**Search among crystals that contain carbon for a given effective hole mass**

I want to find which of the 11 crystals that contain carbon reaches an effective hole mass of 1.7 mₑ, within 0.1 mₑ. To answer this I calculate one candidate at a time with LDA in SIESTA 5.4.2. The crystal structures were relaxed beforehand with r2SCAN.

The candidates and their band gaps, taken from earlier calculations, are listed below.

```
candidate  structure  band gap (eV)
Si6SnC7          R3m           0.61
ZnCO3           R-3c           3.71
ZrSiC2        P6_3mc           0.67
HfSiC2        P6_3mc           1.04
TiSiC2        P6_3mc           0.96
SnC           P6_3mc           1.14
ZrSiC2          P3m1           0.82
GeC3O8            C2           4.24
Si5SnC6           R3           2.28
SrCaC2O6      Pmc2_1           4.66
SiC              R3m           1.94
```

Earlier results for crystals that contain carbon show that those with a larger band gap mostly have a larger effective hole mass. I used this to guide the choice.

The first candidate is ZrSiC2 (P3m1), with an effective hole mass of 1.1 mₑ.

Since the result is below the target, I picked a crystal with a larger band gap: SiC, at 1.94 eV. It gives 0.6 mₑ.

The rule of thumb fails for SiC, whose result is further from the target. I note that band gap is not decisive and go on. Since the result is below the target, I picked a crystal with a larger band gap: ZnCO3, at 3.71 eV. It gives 1.7 mₑ.

This crystal meets the criterion, so I stopped after three runs.